The question for SiGe (Cm) is at which strain along [100] under uniaxial stress its transverse strain reaches -0.334 %, within 0.060 %. I am answering it with PET-OMat-S calculations in UPET. For this question I am limited to the settings -3, -1.5, +1.5 and +3 %, and I cannot place runs between them.

I started at -1.5 %, which gives 0.312 %. The value so far was too high. Since a crystal that is stretched in one direction usually shrinks across it, I moved to +1.5 %, on the side this points to, and obtained -0.300 %. This meets the target within the tolerance, so I concluded the search after two runs.